# Finding the strain along [0001] under uniaxial stress at which ZnS (P6_3mc) reaches a target density

At what strain along [0001] under uniaxial stress is the density of ZnS (P6_3mc) equal to 3.942 g/cm³, within 0.005 g/cm³? We answer with PBE runs in the unnamed plane-wave code. The available settings are limited to 0, +1.5, +3 and +4.5 %.

The first run, at 0 %, gives 4.011 g/cm³.

With the value too high and given that stretching a crystal usually lowers its density, the search moves to +3 %. Result: 3.945 g/cm³.

This matches 3.942 g/cm³ within the tolerance, which ends the search.